Calculations with PBEsol in VASP were used to find the strain along [0001] under uniaxial stress that brings the minimum direct gap of AlGaInN3 (P3m1) to 0.926 eV within 0.010 eV. Calculations are available only at -2.4, -1.2, 0, +1.2 and +2.4 %.

The initial calculation at 0 % yields 0.806 eV. The value is too low. To determine the direction of change, a second run at +1.2 % was made, which gives 0.717 eV. The last two results, connected by a straight line, meet the target at about -1.6 %. At -1.2 %, the closest available setting, the result is 0.884 eV. The value approached the target but did not reach it. The next run, at -2.4 %, yields 0.950 eV. The target of 0.926 eV lies between the results for the neighbouring settings -2.4 % and -1.2 %, but neither is within the tolerance. The closest is -2.4 %, with 0.950 eV. Linear interpolation between the two results reaches the target at about -2.0 %.